The question is which share of As replaced by Sb brings the Poisson's ratio of In3As2P (Pmm2) to 0.2896, within 0.0020. Calculations with SevenNet-l3i5 in SevenNet answer it. Runs are possible only at 25, 50, 75 and 100 %.

At 50 %, the first result is 0.2977. The value exceeds the target. One run cannot show which way to go. A second run at 100 % gives 0.3211. Fitting a straight line to the last two points puts the target at about 33 %. The run at 25 %, the nearest option, gives 0.2904. This meets the target of 0.2896 within the tolerance. The search stops after three runs.